The aim was to find the share of Sn replaced by Si for which the volume per atom of Ti4PdPt3Sn4 (P-43m) equals 17.94 Å³ within 0.10 Å³. All runs used PET-OMAD-S in UPET. Calculations are available only at the following settings: 0, 25, 50, 75 and 100 %.

At 100 %, the calculation gives 16.54 Å³. A value below the target at the limiting setting restricted the search to the settings on the opposite side. Accordingly, 75 % was chosen for the second run, and it gave 17.25 Å³.

A linear estimate from the last two results places the target near 51 %. At the closest available setting, 50 %, we obtain 17.93 Å³. This lies within the tolerance of the target value, and the search therefore stops here.